Using BLYP in VASP, I searched for the volume per atom at which the calculated pressure of Y (fcc) equals −1.6 GPa to within 0.4 GPa. Calculations can be carried out only at the following settings: 29.452, 30.691, 32.129, 33.468, 34.808, 36.146 and 37.484 Å³.

The first run, at 32.129 Å³, gave 1.5 GPa. The value obtained so far was too high. Since a smaller volume means a higher pressure, I chose 34.808 Å³ as the next setting, which gave −1.4 GPa. With this value inside the tolerance, I stopped the search after two runs in total.